We seek the pressure at which CsYO2 (P6_3/mmc) attains a lattice parameter c of 13.51 Å, within 0.02 Å, using PBEsol calculations in VASP. Calculations are, however, available only at 0, 1.5, 3, 4.5 and 6 GPa, so the answer must be drawn from these settings alone.

We begin at 1.5 GPa, which gives 13.40 Å.
It is known that pressure usually shortens the lattice parameters. As the result obtained so far is too low, the search moves accordingly to 0 GPa, where the value is 13.50 Å.
The target of 13.51 Å is thereby met to within the tolerance, and the search stops here.